The question was which of 8 crystals that contain arsenic had a minimum direct gap of 1.76 eV, within 0.05 eV. The minimum direct gap was calculated for one candidate at a time with r2SCAN+rVV10 in VASP 6.6.1. The structures used here had previously been relaxed with PBEsol. Each candidate's mean atomic mass was available in advance and is shown in the table below.

```
candidate   structure  mean atomic mass (u)
B3AsN2          I-4m2                 22.56
Al4Sb2AsP          Cm                 57.17
Al3Ga2AsP4        R3m                 41.92
AlIn3As4        I-42m                 83.89
Al2SbAs           R3m                 62.66
Al5GaAs6           Pm                 54.51
Ca3In2As4        Pnnm                 72.17
AuAsP2O7           C2                 40.53
```

Among crystals that contain arsenic, earlier results had shown that a higher mean atomic mass was mostly accompanied by a smaller minimum direct gap. I used this to choose the next candidate.

The calculation for AuAsP2O7, the first candidate, gave 2.70 eV. The value exceeded the target, and Al2SbAs, whose mean atomic mass of 62.66 u was higher, was calculated next. It gave 0.87 eV. The last two results, joined by a straight line, pointed to a mean atomic mass of about 51.90 u. The nearest remaining candidate, Al5GaAs6 with 54.51 u, gave 1.74 eV. This crystal met the target within the tolerance, which concluded the search after three runs.